Task: find the biaxial strain in the (0001) plane at which the volume per atom of Si3N4 (P31c) reaches 10.63 Å³, within 0.02 Å³. Each trial is an LDA calculation in VASP. Keep in mind that calculations are possible at 0, +0.8, +1.6 and +2.4 % only.

The first run, at 0 %, gives 10.38 Å³.

So far the result is too low, and it is known that stretching a crystal usually gives it more volume. The search therefore continues with +1.6 % and obtains 10.62 Å³. That is close enough to 10.63 Å³ to lie within the tolerance, so the search stops after two runs.